For TiPt3 (Cu3Au type), I searched for the biaxial strain in the (001) plane that gives a volume per atom of 14.869 Å³ within 0.040 Å³, using r2SCAN in VASP 6.6.1. Only -2.4, -1.2, 0, +1.2 and +2.4 % can be run, and nothing in between.

The initial calculation at 0 % gives 15.111 Å³. Current result: too high. Stretching a crystal usually gives it more volume, so the correction points one way, and -1.2 % is the next run. It gives 14.938 Å³. Right direction, too short. Going further, to -2.4 %, gives 14.758 Å³. The search ends without a setting inside the tolerance. 14.869 Å³ lies between the results of the neighbouring settings -2.4 % and -1.2 %. Of the two, -1.2 % is closer, with 14.938 Å³. Drawing a straight line between both results gives about -1.7 % at the target.